The question here is at which pressure the density of FeNi (P4/mmm) reaches 8.98 g/cm³, to within 0.02 g/cm³. We answer it with PBEsol calculations in VASP 6.6.1. Only the settings 0, 3, 6 and 9 GPa are available for runs.

At 0 GPa, the first value obtained is 8.84 g/cm³. The current value is too low. It is known that pressure raises the density, so 3 GPa is the sensible next step. The run at 3 GPa gives 8.97 g/cm³. The result lies within the tolerance, which ends the search after two runs.